### Locating the share of Te replaced by Se at which HfTeS (single layer) attains a target electron affinity

At which share of Te replaced by Se does HfTeS (single layer) attain an electron affinity of 4.833 eV (tolerance 0.002 eV)? This is addressed with r2SCAN calculations performed in GPAW 26.7.0. Calculations are available only at the following settings: 0, 25, 50, 75 and 100 %.

The first run, at 50 %, gives 4.885 eV. The value exceeds the target, and the direction of change is not yet known. A run at 0 % gives 4.829 eV. The target lies between the results at 0 % and 50 %. The intermediate setting 25 % gives 4.833 eV. With 4.833 eV at 25 %, the search ends after three runs.